Search among point defects in crystals that contain oxygen for a target change in volume per atom

The question was which of 15 point defects in crystals that contain oxygen had a change in volume per atom of 4.937 %, within 0.300 %. It was answered by HSE06 calculations in the unnamed code, one candidate after another.

The table below lists the distance to the site's neighbours of the candidates, taken from earlier calculations.

| candidate | crystal structure | defect | mean distance to neighbours (Å) |
|---|---|---|---|
| La2CuO4 | I4/mmm | Se-doped, cell of 35 atoms | 2.732 |
| ScNbO4 | P2/c | La-doped, cell of 24 atoms | 2.379 |
| LiH3C3N3ClO3 | R3m | Se-doped, cell of 56 atoms | 2.163 |
| MgBi2O6 | P4_2/mnm | 12.5% As | 1.876 |
| MgAl2O4 | spinel | S-doped, cell of 56 atoms | 2.260 |
| Ti5Ge3O | P6_3/mcm | Zr-doped, cell of 36 atoms | 2.683 |
| KZn2BBr2O3 | R32 | S-doped, cell of 36 atoms | 1.857 |
| Cd2SnO4 | Pbam | Ge-doped, cell of 28 atoms | 1.945 |
| SrAl4O7 | C2/c | Pb-doped, cell of 48 atoms | 2.182 |
| SnO2 | Pa-3 | Ge-doped, cell of 48 atoms | 1.945 |
| SiSn6O8 | F-43m | Li-doped, cell of 30 atoms | 1.865 |
| Ba2Nb5O9 | P4/mmm | Sb-doped, cell of 32 atoms | 2.294 |
| SrSnO3 | Imma | 4.17% S | 2.366 |
| MgSiO3 | Pnma | S-doped, cell of 40 atoms | 2.189 |
| Al4CO4 | Cmc2_1 | 6.25% S | 2.194 |

Among point defects in crystals that contain oxygen, a larger distance to the site's neighbours mostly went with a larger change in volume per atom in earlier results, and the search made use of this.

1. The first calculation, for S-doped KZn2BBr2O3, gave a change in volume per atom of 1.014 %.
2. Since the value was too low, Al4CO4 with 6.25% S was calculated next, as its distance to the site's neighbours of 2.194 Å was larger. The result was 2.310 %.
3. The value fell short of the target, so the search moved to a larger distance to the site's neighbours, taking La-doped ScNbO4 (2.379 Å). It gave 4.736 %.

With this, the crystal matching 4.937 % had been found, after three runs.